For NiB (Cmcm), the question is which strain along [001] under uniaxial stress gives a Fermi velocity of 4.852 ×10⁵ m/s, within 0.007 ×10⁵ m/s. Calculations with WC, run in SIESTA, are used to answer it. All structures were first relaxed with PBEsol. Only then were the listed properties calculated, with a different method. The data set covers the settings -1.5, -0.75, 0, +0.75 and +1.5 % and no others.

The search starts at 0 %, and the value there is 4.800 ×10⁵ m/s.

The value falls short of the target, but from one run the direction cannot be known. A second run at -1.5 % gives 4.728 ×10⁵ m/s.

A linear estimate from the last two results puts the target near +1.08 %. We run the closest available setting, +0.75 %, and obtain 4.832 ×10⁵ m/s.

From the last two runs, a linear estimate places the target at roughly +1.18 %. The next run is at +1.5 %, the closest available setting, and yields 4.868 ×10⁵ m/s.

The target of 4.852 ×10⁵ m/s lies between the results for +0.75 % and +1.5 %, which are neighbouring settings, but neither result is within the tolerance. The closer of the two is +1.5 %, at 4.868 ×10⁵ m/s. A straight line between the two results reaches the target at about +1.17 %.